For SnPbTeSe (P4/mmm), the strain along [100] under uniaxial stress required to bring the volume per atom to 32.10 Å³, within 0.03 Å³, was established by a series of PBE calculations with CP2K. Only the settings -1.5, 0, +1.5 and +3 % could be sampled in the calculations.

The search was started at +1.5 %, where 32.32 Å³ was found.

The value obtained so far was too high. Since stretching a crystal usually gives it more volume, the search moved to 0 %, which gave 32.11 Å³. Agreement within the tolerance was thereby reached after two runs, and the search was ended.